## Locating the pressure at which Mg2Pb (antifluorite) reaches a set minimum direct gap

The task is to find the pressure that puts the minimum direct gap of Mg2Pb (antifluorite) at 1.007 eV, with a tolerance of 0.020 eV. We calculate with r2SCAN, using VASP. The available settings are 0, 1.5, 3 and 4.5 GPa. There are no runs at any other setting.

Starting point: 0 GPa, which gives 0.659 eV. We started at one end of the settings and landed too low. So the search continues on the only side left, with 1.5 GPa, giving 0.843 eV. A linear estimate from the last two runs gives about 2.8 GPa. The closest available setting is 3 GPa, and it gives 1.007 eV. This lies within the tolerance of the target, and the search is done.